Adjusting biaxial strain in the (100) plane to reach a set density for LuNbSi2O8 (I-4m2)

For LuNbSi2O8 (I-4m2), the biaxial strain in the (100) plane that gives a density of 5.40 g/cm³, within 0.01 g/cm³, is sought here with MACE-MPA-0 in MACE 0.3.16. The accessible settings are limited to 0, +1.2, +2.4 and +3.6 %, and no intermediate values can be run.

The first run, at 0 %, gives 5.60 g/cm³. At this stage the value is too high. Given that stretching a crystal usually lowers its density, +1.2 % is the setting to try next, and it gives 5.50 g/cm³. Next, a linear estimate through the last two runs gives about +2.4 %, so the run is made at +2.4 %, the nearest available. It gives 5.41 g/cm³. This is within the tolerance of the target, and the search ends.